Screening crystals of four elements for a target longitudinal speed of sound

Among 9 crystals of four elements, one with a longitudinal speed of sound of 7.8 km/s, within 0.2 km/s, is sought. The longitudinal speed of sound is obtained with PET-MAD-S 1.6 in UPET, one candidate per run.

Each candidate's mean atomic mass is known beforehand and is given in the table below.

```
candidate          mean atomic mass (u)
Mg3PbTe2Se2 (R3m)                    87
Sc6AlInN8 (Cm)                       33
GaIn6Sb2As5 (R3m)                    98
Al3GaB2P6 (Cm)                       30
Sc3Al2InN6 (P3m1)                    32
NbMo3C2N2 (Pm)                       54
AlIn2SbP2 (I-4m2)                    73
HfCd2GeO6 (R3)                       57
GaIn6As5N2 (R3m)                     83
```

The candidates are crystals of four elements. For such crystals of four elements, earlier results link a higher mean atomic mass with a lower longitudinal speed of sound in most cases. The choice relies on this link.

The first candidate is Mg3PbTe2Se2, with a longitudinal speed of sound of 4.0 km/s.

Since the value is below the target, a crystal with a lower mean atomic mass is chosen next. This is Sc6AlInN8 (33 u), which gives 9.1 km/s.

On a linear estimate, the target corresponds to a mean atomic mass of about 47 u. Among the candidates not yet tried, NbMo3C2N2 is closest with 54 u. Its result is 7.9 km/s.

The result matches the target of 7.8 km/s within the tolerance, so this crystal is the one sought.